I am looking for a crystal among 8 crystals of space group I4/mcm that contain selenium whose density is 6.070 g/cm³, give or take 0.100 g/cm³. Each candidate is calculated separately with PET-MAD-S 1.6 in UPET. The table below gives the known mean atomic mass of each candidate.

```
candidate  mean atomic mass (u)
ZnPbSe2                     108
InTlSe2                     119
AlGaSe2                      64
PbSe2                       122
AlTlSe2                      97
NaGaSe2                      63
GaHgSe2                     107
GaTlSe2                     108
```

I picked the candidate using earlier results for crystals of space group I4/mcm that contain selenium, where the density is mostly higher when the mean atomic mass is higher.

First run: InTlSe2, giving 6.859 g/cm³. Above the target, so next comes ZnPbSe2, whose mean atomic mass is lower at 108 u. It gives 7.545 g/cm³. With ZnPbSe2 the result moved away from the target. So mean atomic mass alone does not settle it, and I continue. Since the result is above the target, I picked a crystal with a lower mean atomic mass: AlTlSe2, at 97 u. It gives 6.095 g/cm³. This is the crystal I was looking for, so the search ends here.